## Finding the share of Al replaced by Ge that gives Al2Cu (antifluorite) a wanted distance to the site's neighbours

For Al2Cu (antifluorite) I look for the share of Al replaced by Ge that brings the distance to the site's neighbours to 2.508 Å within 0.001 Å. The runs are PET-OMat-S calculations done in UPET 0.3.1. The available settings are limited to 0, 6.25, 12.5 and 25 %. No other settings can be run.

A first calculation at 0 % yields 2.499 Å. I began at an extreme setting, and the value came out too low. That leaves the settings on a single side, and of these I take 6.25 % next. The result is 2.501 Å. A straight line through the last two runs reaches the target at about 28.1 %. The nearest setting available is 25 %, which gives 2.514 Å. From the last two runs, a straight line points to about 16.3 %. At 12.5 %, the nearest available setting, the result is 2.508 Å. The result falls inside the tolerance, and I stop the search at this point.